We search for the pressure that gives HfTi3Si4 (Pmmm) a lattice parameter b of 3.8020 Å within 0.0020 Å. The lattice parameter b is calculated with PBEsol in GPAW 26.7.0. Only the settings 0, 2.5, 5 and 7.5 GPa are available for calculation.

The search starts at 2.5 GPa, which gives 3.8144 Å. The search has so far given a value that is too high. We used the fact that pressure usually shortens the lattice parameters to choose the next setting. That setting is 7.5 GPa. The result is 3.7906 Å. A straight line through the last two runs reaches the target at about 5.1 GPa. The nearest available setting is 5 GPa, which gives 3.8029 Å. This is within the tolerance. The search is complete.